Screening crystals of space group Cm by their Young's modulus

Here we search 13 crystals of space group Cm for one with a Young's modulus of 141 GPa, accepting a deviation of 5 GPa. The calculations, made one candidate at a time, use PET-OMat-S in UPET.

Earlier calculations have already given the volume per atom of every candidate. These values are collected in the following table.

| candidate | volume per atom (Å³) |
|---|---|
| Ta2NbW3C6 | 11.066 |
| Ge6SnTe6Se | 28.512 |
| Al5InAs5P | 23.948 |
| Si9Ge | 20.698 |
| Si2GeSn5 | 30.604 |
| In4NiAg6Au | 18.770 |
| Hf3TiZnAu | 19.333 |
| Si7Ge3SnC | 20.295 |
| CuRh | 13.155 |
| Ni3CuSn2Bi | 17.519 |
| Ga2In3N5 | 14.239 |
| Al8Sb3As5 | 25.950 |
| Si7Ge5 | 21.671 |

Within crystals of space group Cm, earlier results show that the Young's modulus is mostly lower when the volume per atom is larger. This observation guides the choice that follows.

1. A first calculation is made for Si7Ge5. The result is 129 GPa.
2. The result falls short of the target. Following the rule of thumb, we move to a smaller volume per atom and calculate Si9Ge, whose volume per atom is 20.698 Å³. The result is 143 GPa.

Since the value lies within the tolerance, this is the crystal we set out to find. In total the search required two runs.